# Adjusting strain along [110] under uniaxial stress to reach a given minimum direct gap in TaNbB2O8 (I-4m2)

For TaNbB2O8 (I-4m2), the strain along [110] under uniaxial stress giving a minimum direct gap of 3.601 eV, within 0.007 eV, is located through LAK calculations in VASP 6.6.1. Before the calculations, each structure was relaxed with LDA. Only the following settings are available for runs: -1, 0, +1 and +2 %.

The search begins at 0 %, with a result of 3.700 eV.

The result exceeds the target. A second run at +2 %, to find the direction, gives 3.598 eV.

The target is met within the tolerance, which ends the search.

Exactly 3.601 eV corresponds to roughly +1.94 %, by interpolation between the runs.